Search over the biaxial strain in the (10-10) plane for a target volume per atom of Ag5Ge2 (R-3m)

The aim is a volume per atom of 18.880 Å³ for Ag5Ge2 (R-3m), within 0.008 Å³. The biaxial strain in the (10-10) plane required is searched for with PET-OMat-S in UPET. No settings other than -1, -0.5, 0, +0.5 and +1 % were considered in the runs.

At 0 %, the first run yields 18.910 Å³. So far the value is too high. -0.5 % is tried next, since stretching a crystal usually gives it more volume. It gives 18.877 Å³. The target of 18.880 Å³ is met within the tolerance, and the search is stopped. For exactly 18.880 Å³, interpolation between the runs suggests a setting of about -0.455 %.